## A target band gap among crystals of space group Pc that contain sulfur

This section searches 8 crystals of space group Pc that contain sulfur for a band gap of 0.4 eV, with a tolerance of 0.1 eV. Each candidate is calculated in turn with PBEsol using GPAW. Earlier calculations give the volume per atom of each candidate, listed in the following table.

| candidate | volume per atom (Å³) |
|---|---|
| TiSnS4 | 18.998 |
| HfTiS4 | 17.991 |
| Li2MgSnSe2S2 | 23.812 |
| Li2MnSnS4 | 21.650 |
| Li2MgSnSe3S | 24.723 |
| ZrHfS4 | 19.275 |
| Li2ZnSnS4 | 21.194 |
| Ru2SnSeS2 | 17.382 |

Earlier results for crystals of space group Pc that contain sulfur show that those with a larger volume per atom mostly have a larger band gap. This guides the choice of candidates.

1. The calculation for Li2MnSnS4, taken first, yields 0.9 eV.
2. The result lies above the target. The search therefore moves to ZrHfS4, whose volume per atom is smaller at 19.275 Å³, and obtains 0.9 eV.
3. This result is too high, so the next candidate has a smaller volume per atom: HfTiS4, with 17.991 Å³. It gives 0.4 eV.

With this result the search for a crystal matching 0.4 eV is complete.